Our task is to find the biaxial strain in the (0001) plane at which BaCu4As2 (R-3m) has a strain normal to the plane of -0.9 %, within 0.1 %. We shall do this by running r2SCAN calculations in VASP 6.6.1. We are limited to a fixed set of settings here, namely -1.6, -0.8, +0.8 and +1.6 %, so no other values can be chosen.

At -1.6 %, the first run comes out at 1.1 %. So far the value is too high. Since a crystal that is stretched in a plane usually gets thinner across it, the next setting to try is -0.8 %, which gives 0.5 %. If we draw a straight line through the last two results, it meets the target at roughly +1.07 %. We therefore run at +0.8 %, the closest available setting, and get -0.5 %. Using a linear estimate based on the last two runs, the target should lie at about +1.44 %. We try +1.6 %, the nearest available setting, which gives -0.9 %. The result is close enough to the target value of -0.9 %, so no further runs are needed.